**Screening crystals that contain chlorine by band gap**

Using PBE0 in VASP, I calculated the band gap for one candidate at a time, to find which of 10 crystals that contain chlorine reaches 8.8 eV within 0.2 eV. The calculations used crystal structures that had previously been relaxed with PBEsol.

Each candidate's mean atomic mass, known in advance, is given below:

```json
[
  {"candidate": "LiCl", "structure": "rock salt", "mean atomic mass (u)": 21.20},
  {"candidate": "Cs2ScCuCl6", "structure": "P-3m1", "mean atomic mass (u)": 58.70},
  {"candidate": "Cs4NCl", "structure": "P-43m", "mean atomic mass (u)": 96.85},
  {"candidate": "K4I3Cl", "structure": "Im-3m", "mean atomic mass (u)": 71.57},
  {"candidate": "K4IBr2Cl", "structure": "I4/mmm", "mean atomic mass (u)": 59.82},
  {"candidate": "Ca6As2Br3Cl3", "structure": "Pmmm", "mean atomic mass (u)": 52.60},
  {"candidate": "CsPb2Cl5", "structure": "I4/mcm", "mean atomic mass (u)": 90.57},
  {"candidate": "PbClF", "structure": "P4/nmm", "mean atomic mass (u)": 87.22},
  {"candidate": "Li6IBrCl4", "structure": "Cmmm", "mean atomic mass (u)": 32.52},
  {"candidate": "YClO", "structure": "P4/nmm", "mean atomic mass (u)": 46.79}
]
```

Among crystals that contain chlorine, a higher mean atomic mass has mostly gone together with a smaller band gap in earlier results, and this guided the search. The first candidate was Ca6As2Br3Cl3, for which the band gap came out as 3.2 eV. Since this falls short of the target, I turned to a crystal with a lower mean atomic mass, namely LiCl (21.20 u), and obtained 8.7 eV. This is the crystal sought. The search took two runs in total.